The aim here is to find the pressure at which the volume per atom of GeSb2Te2Se2 (Imm2) reaches 27.41 Å³, within 0.06 Å³. This is done with calculations using PBEsol in the unnamed plane-wave code. It should be kept in mind that runs are possible only at 0, 0.5, 1 and 2 GPa.

At 1 GPa, the first calculation gives 27.98 Å³. The current result is too high. From physics it is known that pressure lowers the volume per atom. Following this, the next run used 2 GPa and gave 27.38 Å³. Since this lies within the tolerance, no further runs are needed. If the runs are interpolated, the setting for exactly 27.41 Å³ comes out as about 1.950 GPa.